This section searches 11 crystals of two elements for an effective electron mass of 0.47 mₑ, with a tolerance of 0.09 mₑ. The effective electron mass is calculated for each candidate in turn, with HSE06+D3 in VASP 6.6.1.

The following values of minimum direct gap come from earlier calculations on the candidates.

| candidate | structure | minimum direct gap (eV) |
|---|---|---|
| CS2 | P4_2/mnm | 4.06 |
| ZrS2 | CdI2 type | 2.57 |
| CO2 | Pnma | 8.44 |
| HgO | Pnma | 3.03 |
| SnO | Cmce | 2.53 |
| InS | R-3m | 1.73 |
| SO2 | Aea2 | 5.18 |
| RuO4 | C2/c | 3.93 |
| Bi2Te3 | R3m | 0.71 |
| GaS | R-3m | 2.68 |
| HgI | I4/mmm | 2.76 |

For crystals of two elements, earlier results suggest that the effective electron mass is mostly larger where the minimum direct gap is larger. The choice of candidates follows this trend.

The calculation for InS, the first candidate, gives 0.20 mₑ. Too low, so SnO is tried next, with a larger minimum direct gap of 2.53 eV. Its result is 0.31 mₑ. By a linear estimate from the last two results, the target lies near a minimum direct gap of 3.69 eV. The closest remaining candidate is RuO4 (3.93 eV), which gives 2.35 mₑ. Joining the last two results with a straight line points to a minimum direct gap of roughly 2.64 eV. Of those left, GaS, at 2.68 eV, is nearest. It gives 0.52 mₑ. This is the crystal the search was looking for, found after four runs.